## The pressure at which AlGa6Sb7 (Imm2) has the wanted density

Goal: find the pressure at which AlGa6Sb7 (Imm2) has a density of 5.7 g/cm³ (±0.1 g/cm³). All runs used PBEsol in VASP. Runs are only available at 0, 1.5, 3 and 6 GPa.

First run at 0 GPa, result 5.4 g/cm³. The value is too low, and since pressure raises the density, the next run uses 1.5 GPa. It gives 5.5 g/cm³. Right direction, but not far enough, so next is 6 GPa: 5.9 g/cm³. A straight line through the last two runs reaches the target at about 3.8 GPa. The nearest available setting is 3 GPa, which gives 5.7 g/cm³. That is within the tolerance, so the search stops here.

All runs, in the order they were made:

```
pressure (GPa)  density (g/cm³)
0                           5.4
1.5                         5.5
6                           5.9
3                           5.7
```